Calculations with PBEsol in VASP 6.6.1 are used to find out at which strain along [0001] under uniaxial stress the mean nearest-neighbour distance of ZrHfN2 (P-6m2) equals 2.2499 Å, within 0.0009 Å. Only the following settings are available for runs: -3, -2, -1 and 0 %.

A first calculation at 0 % yields 2.2562 Å. Here stretching a crystal usually moves its atoms apart. With the value so far too high, that places the next run at -2 %, and the result there is 2.2473 Å.

If the value changes linearly, the target lies at about -1.4 %. So we take -1 %, the nearest setting, and find 2.2518 Å. Between -2 % and -1 %, which are adjacent settings, the result crosses the target of 2.2499 Å. Neither of them is within the tolerance, however. Of the two, -1 % comes closest with 2.2518 Å. Drawing a straight line between the two results, we would expect the target at about -1.4 %.